Using PET-OMat-S in UPET, we looked for the pressure at which the lattice parameter c of CdFe4PbB4 (Cmmm) equals 5.5915 Å to within 0.0080 Å. The settings open to us are 0, 4, 8 and 16 GPa, and no runs are possible in between.

The first run, at 0 GPa, gives 5.7569 Å. Our current value is too high. Physics points the way here: pressure usually shortens the lattice parameters. Following that, we moved to 8 GPa and obtained 5.6675 Å. The linear estimate from the last two runs is about 14.8 GPa. The closest setting we can use is 16 GPa, which yields 5.5942 Å. With that, the result sits within the tolerance of the target, and the search closes after three runs.